# Tuning the density of Sc3Zr3FeTe2 (Amm2) through the share of Zr replaced by Hf

At which share of Zr replaced by Hf does the density of Sc3Zr3FeTe2 (Amm2) come to 8.380 g/cm³, within 0.100 g/cm³? This is determined here by calculations with MACE-MPA-0, carried out in MACE. Runs can be performed at 0, 33.3, 66.7 and 100 %, and at no settings in between.

The first run, at 0 %, gives 6.182 g/cm³. The opening run sat at one end of the available settings, and the value it produced was too low. The remaining candidates all lie on one side, so 66.7 % comes next. Its result is 7.698 g/cm³.

A linear estimate from the last two results places the target near 97 %, so the next run is at 100 %, the closest available setting. It yields 8.439 g/cm³. Since this falls within the tolerance, the search is finished.